The question is which thickness of a film with (11-20) faces gives MgBe2As2 (P-3m1) a minimum direct gap of 1.159 eV, with a tolerance of 0.060 eV. LDA calculations in GPAW 26.7.0 settle it. Geometries come from a prior relaxation with r2SCAN. Runs are restricted to 3.8, 7.5, 11.3 and 15.1 Å, and the search is confined to these settings.

The search begins at 11.3 Å, with a result of 0.969 eV.

The value is too low. One run gives no direction, so the next run is at 7.5 Å, giving 1.117 eV.

This is within the tolerance. The search is complete after two runs.